### Progress report: searching crystals of two elements for a chosen density

We are looking for a crystal among 10 crystals of two elements whose density is 5.183 g/cm³, to within 0.300 g/cm³. Each candidate is calculated with PBE in VASP 6.6.1, one after the other. To guide the choice, the table gives the mean atomic mass of every candidate, which we already have.

| candidate | structure | mean atomic mass (u) |
|---|---|---|
| GaSb2 | P4/nmm | 104 |
| Al2C3 | P6/mmm | 18 |
| HfB2 | Amm2 | 67 |
| HoS4 | Pm-3m | 59 |
| BeSe2 | Pa-3 | 56 |
| AlN2 | I4/mcm | 18 |
| Pt3S | Cu3Au type | 154 |
| AlO | P4_2/mmc | 21 |
| AlH3 | R-3c | 8 |
| GaP | rock salt | 50 |

Among crystals of two elements, a higher mean atomic mass has mostly gone together with a higher density in earlier results. That trend helps decide which candidate to try next.

For the first candidate, Al2C3, the result is 2.592 g/cm³. That is too low, so the next candidate should have a higher mean atomic mass. We chose GaP, whose mean atomic mass is 50 u, and it gives 4.866 g/cm³. Drawing a straight line through the last two results, we expect the target at a mean atomic mass of roughly 54 u. BeSe2, with 56 u, is the nearest remaining candidate and gives 5.290 g/cm³. This is within the tolerance, so this crystal is the one sought.